The aim was to find which of 12 crystals that contain palladium has a density of 8.870 g/cm³ to within 0.200 g/cm³. Candidates were calculated one after another with the unnamed plane-wave code at the PBE level. The following table gives the known mean atomic mass for each candidate.

```
candidate	mean atomic mass (u)
Fe5CoPd3Rh (P4mm)	76
PdPtTe2 (P-3m1)	139
PdF2 (rutile)	48
FePdPt (Cm)	119
Pd5Pt3Si8 (Cm)	84
FeCoPd2 (Pmmm)	82
SrLaPd4Ge4 (P4/mmm)	94
Fe5Co2Pd3 (P4/mmm)	72
NiPdSiGe (Pmn2_1)	66
Pd3GeSn2 (R-3m)	105
Fe7Co4Pd3 (P4/mmm)	68
Pd2Pt2SiGe (P-6m2)	117
```

Candidates were selected with the help of earlier results for crystals that contain palladium, which show that a higher mean atomic mass mostly coincides with a higher density.

The first candidate was FeCoPd2, for which a density of 9.985 g/cm³ was obtained. The value being above the target, the next candidate was Fe7Co4Pd3, which has a lower mean atomic mass (68 u). It gave 8.927 g/cm³. Since this result lies within the tolerance, the search was concluded with this crystal.